## Mean nearest-neighbour distance of ScNbSi2 (Pmn2_1) versus biaxial strain in the (010) plane: search for a target value

We search for the biaxial strain in the (010) plane that brings the mean nearest-neighbour distance of ScNbSi2 (Pmn2_1) to 2.4843 Å, within 0.0030 Å, using PBEsol calculations in VASP 6.6.1. Calculations are available only at -2.4, -1.2, 0, +1.2 and +2.4 %.

We start at 0 % and obtain 2.5200 Å. Because stretching a crystal usually moves its atoms apart, a value that is too high points to the next setting, -1.2 %. It gives 2.5054 Å.

A linear estimate from the last two runs gives about -2.9 %. The closest setting available is -2.4 %, which yields 2.4858 Å. With the target of 2.4843 Å met within tolerance, no further run is needed. The search took three runs.